## Minimum direct gap of Si3SnO8 (C2/m) as a function of pressure

For Si3SnO8 (C2/m), we look for the pressure at which the minimum direct gap equals 3.16 eV within a tolerance of 0.02 eV. The answer is found by running WC calculations in SIESTA at several settings. Because runs are possible only at 0, 3, 6 and 9 GPa, any setting outside this list lies beyond what the data set can address.

The first run, at 0 GPa, gives 2.89 eV. The search began at one end of the settings, where the result turned out too low. Only one direction was left open after that, and the following run, at 3 GPa, gave 3.03 eV. From a straight line through the previous two points, the target should lie at about 5.8 GPa. The run at 6 GPa, the closest setting available, returns 3.16 eV. The result falls within the tolerance around the target 3.16 eV, which ended the search after three runs.